## Selecting a crystal by its minimum direct gap from among crystals that contain magnesium

Calculations with HSE06 in VASP are used to identify which of 13 crystals that contain magnesium has a minimum direct gap of 1.747 eV, to within 0.100 eV. They are done one candidate at a time. Structural relaxation was carried out beforehand, with r2SCAN.

For all candidates, the mean atomic mass is known in advance:

| candidate | structure | mean atomic mass (u) |
|---|---|---|
| Mg2TiSnO6 | Pmm2 | 31 |
| MgZnS2 | P4/mmm | 38 |
| Mg5CdTe6 | P31m | 83 |
| MgBi2O6 | Cmmm | 60 |
| MgTiO3 | C2/m | 24 |
| MgZn4S5 | I-4m2 | 45 |
| MgSb2O6 | P-42_1m | 40 |
| MgAgP | P4/nmm | 54 |
| Mg3Hg2Te5 | I-4m2 | 111 |
| Mg2Zn3TeS4 | R3m | 50 |
| MgAu2GeSe4 | I-42m | 101 |
| MgCd2Se2S | P3m1 | 73 |
| CsMg4AsN2 | P4/mmm | 42 |

Earlier results for crystals that contain magnesium show that those with a higher mean atomic mass mostly have a smaller minimum direct gap. This guides the choice of the next candidate.

The first candidate is MgZn4S5, and its minimum direct gap comes out as 3.538 eV. Since the value lies above the target, MgCd2Se2S follows, with its higher mean atomic mass of 73 u. It yields 1.777 eV. This crystal is therefore the one that was sought, and the search ends here.